The following question is considered: which of 13 crystals of space group P3m1 that contain phosphorus has a Young's modulus of 247.61 GPa, within 7.00 GPa? The Young's modulus is obtained with SevenNet-l3i5 in SevenNet, one candidate after another.

From earlier calculations, the formation energy is known for each of the candidates. The table below gives these values.

```
candidate    formation energy (eV/atom)
Ti2NbP2C                         -0.990
In3AsP2                          -0.225
Al2In4As3P3                      -0.314
TaNbMo2P4                        -0.866
Al3As2P                          -0.549
GaInP2                           -0.289
Al8As7P                          -0.514
In2SbP                           -0.131
Ga3AsP2                          -0.390
AlGa3In2P6                       -0.366
Al6As5P                          -0.527
Ta2CrWP4                         -0.705
Ta2VWP4                          -0.819
```

The selection makes use of the observation, from earlier results for crystals of space group P3m1 that contain phosphorus, that a higher formation energy is mostly accompanied by a lower Young's modulus.

1. The first candidate is In3AsP2, for which a Young's modulus of 74.42 GPa is obtained.
2. The value is too low. The next candidate is therefore TaNbMo2P4, whose formation energy is lower, at -0.866 eV/atom, and for which 255.73 GPa is obtained.
3. A straight line through the last two results places the target at a formation energy of about -0.837 eV/atom. Of the candidates left, Ta2VWP4 comes nearest, with -0.819 eV/atom, and it gives 272.10 GPa.
4. Against the expectation from the rule of thumb, the value for Ta2VWP4 lies further from the target. It follows that the formation energy is not all that matters, and further candidates are examined. A crystal with a higher formation energy is needed because the last value is too high. The choice falls on Ta2CrWP4 (formation energy -0.705 eV/atom), which gives 247.57 GPa.

This crystal is therefore the one that was sought, and the search ends.